For AlBN2 (P-4m2), the biaxial strain in the (110) plane giving an in-plane stress of -9.8 GPa, within 0.9 GPa, was sought. The runs used PBEsol in Quantum ESPRESSO. Runs were available for -2, -1, +1 and +2 %, and only for these.

Starting at -1 %, the calculation returned -4.7 GPa.

The value so far was too high. Because more stretching needs more tensile stress, the next run used -2 %, which gave -9.8 GPa.

The result lay within the tolerance of the target, so no further runs were made.